Finding the biaxial strain in the (001) plane that gives ZnSe (zinc blende) a chosen strain normal to the plane

This section searches for the biaxial strain in the (001) plane that gives ZnSe (zinc blende) a strain normal to the plane of -2.38 %, within 0.20 %, using PET-OMat-S+D3(BJ) in UPET. Runs are limited to -2, -1, +1 and +2 %, and no other setting can be chosen.

A first run at -1 % yields 1.19 %. The next run uses +1 %. It was chosen because the value so far is too high and because a crystal that is stretched in a plane usually gets thinner across it. The result is -1.23 %.

Fitting a straight line to the last two runs places the target at about +2.0 %. We take +2 %, the nearest available setting, which yields -2.49 %. That is close enough to -2.38 % to fall within the tolerance, and the search stops after three runs.